The aim here is a mean nearest-neighbour distance of 2.2472 Å for Hf2Ti2NbC5 (R3m), to within 0.0020 Å, by adjusting the biaxial strain in the (0001) plane. Each trial is a calculation with PBE in VASP. The calculations can only be carried out at a fixed set of settings, namely -1.5, -0.75, 0, +0.75 and +1.5 %.

The search opens at 0 %, with a result of 2.2295 Å. The value so far is too low. Since stretching a crystal usually moves its atoms apart, the next setting to try is +1.5 %, on the side this points to. It gives 2.2466 Å. That result lies within the tolerance, and the search ends here, after two runs.